The goal is the pressure at which Se2C (Pa-3) has an effective hole mass of 0.89 mₑ, to within 0.01 mₑ. Runs use HSEsol in the unnamed plane-wave code. Structures come from an earlier relaxation with r2SCAN+rVV10. The calculations can be run at 0, 0.5, 1, 1.5 and 2 GPa and at no other settings.

We start at 1.5 GPa and obtain 0.84 mₑ. The result lies below the target. To find the direction, a second run at 1 GPa follows, giving 0.89 mₑ. This meets the target of 0.89 mₑ within tolerance, and the search ends after two runs in total.